**Adjusting pressure to obtain a given band gap for GaInO3 (C2/m)**

The aim is to find, by calculation with PBEsol in the unnamed plane-wave code, the pressure for which the band gap of GaInO3 (C2/m) equals 1.560 eV within 0.020 eV. Calculations are available at 0, 4, 8 and 16 GPa and at no other settings.

We begin at 0 GPa, where the calculation yields 1.419 eV. The first run was placed at one end of the range of settings, and its result came out too low. Only settings on one side are left to try, so the search moves to 8 GPa, which gives 1.608 eV.

Since the results at 0 GPa and 8 GPa bracket the target, 4 GPa, which lies between them, is tried next, giving 1.520 eV. Although the results for the neighbouring settings 4 GPa and 8 GPa enclose the target of 1.560 eV, both remain outside the tolerance. The best of them is 4 GPa, which gives 1.520 eV. By linear interpolation the target would be reached at about 5.8 GPa.